Finding the strain along [100] under uniaxial stress at which SiGe3Sn2N8 (C2/m) reaches a set mean nearest-neighbour distance

Which strain along [100] under uniaxial stress brings the mean nearest-neighbour distance of SiGe3Sn2N8 (C2/m) to 1.9426 Å, within 0.0006 Å? Calculations with PBEsol, done in Quantum ESPRESSO, settle this. The available settings are -0.8, 0, +0.8 and +1.6 %. No other setting can be run.

Run 1 is at 0 %. It gives 1.9464 Å.

The value is too high. We know that stretching a crystal usually moves its atoms apart. So we move to −0.8 %. The result is 1.9427 Å. This matches 1.9426 Å within the tolerance. The search stops after two runs.